Which of the crystals of space group C2/m has the wanted band gap

The aim is a band gap of 1.57 eV, within 0.03 eV, among 13 crystals of space group C2/m. Each candidate gets its own HSE06@PBE calculation in GPAW. No relaxation was part of these runs. The structures had already been relaxed with r2SCAN+D3(BJ). For guidance, the table gives the known mean atomic mass of every candidate.

| candidate | mean atomic mass (u) |
|---|---|
| PtSnS4 | 74 |
| TeCl | 82 |
| In2TeSe | 109 |
| Ga3Te2Se | 91 |
| TeBr | 104 |
| ZrHfSe4 | 98 |
| Hf2SnS6 | 74 |
| Sb2S3 | 68 |
| In4Se3S | 91 |
| SnH4N2F2 | 21 |
| TeI | 127 |
| GeAs | 74 |
| Zr2Hf3S10 | 69 |

Among crystals of space group C2/m, a higher mean atomic mass has mostly gone with a smaller band gap in earlier results, so the choice is made with that in mind. A first calculation on TeBr returns 1.40 eV. Since this falls short, a candidate with a lower mean atomic mass is chosen: ZrHfSe4 (98 u), which returns 1.20 eV. Moving on, since the result for ZrHfSe4 went away from the target and does not fit the tendency. The mean atomic mass does not settle everything. With the value too low, Ga3Te2Se comes next for its lower mean atomic mass of 91 u, and it gives 1.52 eV. Too low. Next is TeCl, which has a lower mean atomic mass (82 u), giving 1.52 eV. With the value too low, PtSnS4 comes next for its lower mean atomic mass of 74 u, and it gives 1.58 eV. Close enough to 1.57 eV. This crystal is the one, found after five runs.